Target: a density of 10.855 g/cm³ ± 0.030 g/cm³ for HfMo3N4 (P-3m1). Setting varied: biaxial strain in the (0001) plane. Method: PET-OMAD-S, run in UPET. Runs are possible only at the following settings: -4.5, -3, -1.5 and 0 %.

A first run at 0 % yields 10.616 g/cm³. So far the value is too low, and stretching a crystal usually lowers its density. Hence the next run uses -3 %. Result: 11.073 g/cm³.

By a straight line through the last two points, the target lies at about -1.6 %. -1.5 % is nearest and gives 10.835 g/cm³. The result is close enough to 10.855 g/cm³, and the search is complete after three runs.